**Finding a crystal with a target maximum zone-centre phonon frequency without LO shift among crystals that contain gold**

The aim is to find, among 11 crystals that contain gold, one with a maximum zone-centre phonon frequency without LO shift of 476 cm⁻¹ to within 10 cm⁻¹. I compute the maximum zone-centre phonon frequency without LO shift for one candidate at a time using PET-MAD-S 1.6 in UPET 0.3.1. The mean nearest-neighbour distance of each candidate is known from earlier calculations and is listed in the table below.

| candidate | mean nearest-neighbour distance (Å) |
|---|---|
| Li2AuBi (F-43m) | 2.9155 |
| Na4AuBiS4 (C2/m) | 2.6691 |
| Ta3Au (Pm-3n) | 2.6825 |
| NaAuS2 (I4_1/amd) | 2.4623 |
| Lu6CdAu (Pm-3) | 2.9680 |
| SrAu4TeC (R3m) | 2.5386 |
| InAuPdSn (P3m1) | 2.7595 |
| Li3Au (Fm-3m) | 2.7098 |
| Cu2AuAsS4 (P-42m) | 2.3136 |
| BaLaAuSi3 (Amm2) | 2.6986 |
| KAuBr2 (P-3m1) | 3.0061 |

In earlier results for crystals that contain gold, candidates with a larger mean nearest-neighbour distance mostly showed a lower maximum zone-centre phonon frequency without LO shift. I choose the next candidate accordingly. I start with Li2AuBi, whose maximum zone-centre phonon frequency without LO shift comes out as 277 cm⁻¹. The result falls short of the target. I therefore choose SrAu4TeC, whose mean nearest-neighbour distance is smaller at 2.5386 Å, and obtain 478 cm⁻¹. This crystal is the one sought, as its value is close enough to 476 cm⁻¹ to meet the tolerance.